Here is the question. Which of these 12 crystals that contain antimony has an effective hole mass of 0.102 mₑ, within 0.010 mₑ? We calculate the effective hole mass one candidate at a time, with PBE in GPAW. One point on the geometry. The structures come from an earlier relaxation with PBEsol. Here is the band gap of each candidate. We know these from earlier calculations.

\begin{tabular}{lrr}
\hline
candidate & structure & band gap (eV) \\
\hline
Al3InSb2As2 & Pmm2 & 0.450 \\
Al3GaBi2SbP & Cm & 0.364 \\
Al2In3SbP4 & Cm & 0.840 \\
ScAl2InSb4 & Pmm2 & 0.719 \\
Al3GaSbAs3 & Ima2 & 0.564 \\
Al3GaSb2As2 & Cmm2 & 0.484 \\
Ta3SbO10 & Pmm2 & 1.361 \\
Al12BiSb2As3P6 & P1 & 0.620 \\
Al3Sb2As & P3m1 & 0.446 \\
KBeSb & P6\_3/mmc & 1.051 \\
Bi3SbTe3S3 & Cm & 0.705 \\
AlGaInSb3 & Cm & 0.353 \\
\hline
\end{tabular}

Earlier results for crystals that contain antimony show a trend. Those with a larger band gap mostly have a larger effective hole mass. We use this to guide the choice.

We calculate Ta3SbO10 first and get 2.111 mₑ. The value is above the target. Next comes a crystal with a smaller band gap: AlGaInSb3, at 0.353 eV. Its result is 0.064 mₑ. Use the last two results for a linear estimate. It gives a band gap near 0.372 eV. The best match left is Al3GaBi2SbP, at 0.364 eV, which gives 0.074 mₑ. We fell short. So we pick Al3Sb2As, which has a larger band gap of 0.446 eV. The result is 0.188 mₑ. Let me write down the range: 0.364 eV to 0.446 eV. That is where the band gap of the crystal we want should fall, given the rule and the results so far. Next to it go the untried candidates. None of them fits inside the range. The search closes after four runs, with Al3GaBi2SbP nearest at 0.074 mₑ.